Using LAK in VASP 6.6.1, we calculate the Young's modulus of 12 crystals of three elements one after another until one reaches 83.70 GPa within 9.00 GPa.

Earlier calculations report the mean nearest-neighbour distance of all candidates, and the table below summarises these values.

| candidate | mean nearest-neighbour distance (Å) |
|---|---|
| YNbO4 (Cmmm) | 2.0363 |
| SrSnO3 (cubic perovskite) | 2.2090 |
| Zr3GeO8 (P-43m) | 1.9814 |
| Al4SbAs3 (Pmm2) | 2.5129 |
| ScIn3N4 (Pm-3m) | 2.3343 |
| Li2IBr (P4/mmm) | 2.9024 |
| Ba4Se3S (Pm-3m) | 3.3290 |
| SrHfSe3 (cubic perovskite) | 2.8338 |
| Al4As3P (Pmm2) | 2.4347 |
| TiGeO3 (cubic perovskite) | 2.1119 |
| Al4Sb3As (P-43m) | 2.6041 |
| Li4IBr3 (Pm-3m) | 2.8471 |

The choice follows a trend from earlier results for crystals of three elements: those with a larger mean nearest-neighbour distance mostly show a lower Young's modulus.

Starting with SrSnO3, we find a Young's modulus of 252.40 GPa.

To bring the value down, we select Li4IBr3, whose mean nearest-neighbour distance of 2.8471 Å is larger, and obtain 38.64 GPa.

The straight line through the last two results meets the target at a mean nearest-neighbour distance of about 2.7126 Å, so Al4Sb3As, with 2.6041 Å, comes next. It gives 90.73 GPa.

This crystal is the one sought, and the search ends.